This search goes through 8 films with (11-20) faces one at a time, calculating the electron affinity with vdW-DF-cx in SIESTA, until one reaches 3.714 eV within 0.030 eV. These runs used structures relaxed previously with r2SCAN.

The band gap of each candidate is known from earlier calculations:

```
candidate           crystal structure             film  band gap (eV)
Al4SbAs2P(11-20)                 P3m1           10.2 Å          1.150
MgZnSeS(11-20)                    R3m            6.0 Å          2.808
GaInP2(11-20)                    P3m1            4.0 Å          1.878
GaBN2(11-20)                     P3m1            4.3 Å          1.463
SiGeSn(11-20)                    P3m1  8.3 Å, H-capped          1.115
InP(11-20)                   wurtzite            4.2 Å          2.015
ScAl3N4(11-20)                   P3m1            8.0 Å          2.543
Al2GaIn2As5(11-20)                R3m            8.3 Å          1.240
```

Among films with (11-20) faces, a larger band gap has mostly gone with a smaller electron affinity in earlier results. The search uses this as a guide.

1. The calculation for MgZnSeS(11-20), the first candidate, gives 3.109 eV.
2. As the result is below the target, the next candidate should have a smaller band gap. InP(11-20), at 2.015 eV, comes out at 3.516 eV.
3. By a linear estimate the target sits at a band gap of about 1.629 eV, so the next candidate is GaBN2(11-20), with 1.463 eV, the nearest of those left. Result: 3.721 eV.

This crystal meets the target of 3.714 eV, so no further candidates need checking.